At which strain along [001] under uniaxial stress does the uniaxial stress of Al3SbAs2 (I-4m2) come to −0.90 GPa, give or take 0.10 GPa? We answer this with PBE runs in GPAW. The available settings are limited to -1.5, -0.75, +0.75 and +1.5 %, and the answer must be sought among these.

The first run, at −0.75 %, gives −0.47 GPa.

The value so far is too high. Since more stretching needs more tensile stress, the next run uses −1.5 %, which gives −0.93 GPa.

Close enough to −0.90 GPa, so we're done.